This part concerns Zn2GaIn3O8 (R-3m). Using PBEsol calculations in VASP 6.6.1, I search for the biaxial strain in the (0001) plane at which its minimum direct gap is 1.21 eV, give or take 0.02 eV. My runs are restricted to -2.4, -1.2, 0, +1.2 and +2.4 %.

At 0 % I get 1.41 eV. The value is too high so far. With only one point the direction is unknown, so next I calculated at −2.4 % and got 1.53 eV. The last step went the wrong way, so I went to +1.2 % on the other side. It gives 1.32 eV. From a straight line through the two most recent points, the target should be near +3.1 %. Running at +2.4 %, the closest available setting, gives 1.21 eV. That is close enough to the target of 1.21 eV, and the search ends here.